Question: at which strain along [001] under uniaxial stress does the effective hole mass of Ba2S3 (I4_1md) reach 1.365 mₑ, within 0.020 mₑ? Calculations with GLLB-SC in GPAW answer it. Structure relaxation precedes these calculations and uses PBEsol. Runs are possible only at 0, +1.5, +3 and +4.5 %.

A run at 0 % opens the search with 1.316 mₑ. The first run sits at an end of the available range, and its value is too low. This leaves settings on one side only. The next run uses +3 % and gives 1.472 mₑ. By a straight line through the two latest runs, the target falls at about +0.9 %. The closest setting, +1.5 %, yields 1.392 mₑ. The target, 1.365 mₑ, falls between two neighbouring settings, 0 % and +1.5 %. Neither result lies within the tolerance, so no setting fits. +1.5 % comes nearest with 1.392 mₑ. By linear interpolation, the target corresponds to about +1.0 %.